### Finding the biaxial strain in the (100) plane that sets the density of states near the Fermi level of ReMoSe2S2 (Cm)

Target: a density of states near the Fermi level of 0.44 states/eV per atom ± 0.01 states/eV per atom for ReMoSe2S2 (Cm). Setting varied: biaxial strain in the (100) plane. Method: PBE+D3(BJ) in GPAW. Runs are available only at 0, +1, +2 and +3 %.

At +3 %, the starting point, the result is 0.51 states/eV per atom. A run at one limit of the range gave a value that is too high. The search can only move inward from there. Next comes +2 %, with a result of 0.48 states/eV per atom. From the last two runs, a straight line places the target at roughly +0.7 %, so the nearest available setting, +1 %, is run next and gives 0.44 states/eV per atom. This is within the tolerance, and the search ends.